### Finding the strain along [001] under uniaxial stress that gives BaSrTi2O6 (Pmm2) a chosen minimum direct gap

Our goal: tune the strain along [001] under uniaxial stress until the minimum direct gap of BaSrTi2O6 (Pmm2) comes to 2.800 eV, to within 0.010 eV. Each run is an SCAN calculation done in VASP 6.6.1. Keep in mind that runs are possible only at 0, +0.8, +1.6 and +2.4 %, and at no other setting.

Starting at 0 %, we get 2.573 eV. Since the first run sat at one end of the range and its value was already too low, there is only one direction left to go. So we move to +1.6 %, which gives 2.714 eV. A straight line through the two most recent points crosses the target at about +2.58 %. Running at the nearest setting, +2.4 %, gives 2.793 eV. That is within the tolerance of the target, so the search ends here.